Among 10 crystals that contain aluminium, we search for a transverse speed of sound of 3.70 km/s, with a tolerance of 0.10 km/s. The transverse speed of sound is calculated for one candidate after another, with PBE in VASP. The mean atomic mass of each candidate is already known. It is listed below.

```
candidate,structure,mean atomic mass (u)
Al2InN3,Cmc2_1,35.13
Al3As2P,P3m1,43.63
AlAuSe2,P6_3/mmc,95.47
AlAg3,Cu3Au type,87.65
AlIn2BO6,R32,36.34
Al4CoRu3,Im-3m,58.76
Al3Rh2Ru,P-3m1,64.64
AlInCu2O4,C2/m,41.61
Li3AlGa2O6,P31m,23.60
Al5GaN6,P31m,24.06
```

Earlier results for crystals that contain aluminium show a trend. Those with a higher mean atomic mass mostly have a lower transverse speed of sound. I used this to choose the next candidate.

The first candidate is Al2InN3. Its transverse speed of sound comes out as 4.46 km/s. The result is above the target. The next candidate should have a higher mean atomic mass. We choose Al4CoRu3, at 58.76 u. It gives 3.77 km/s. It meets the target within the tolerance. The search needed two runs to find this crystal.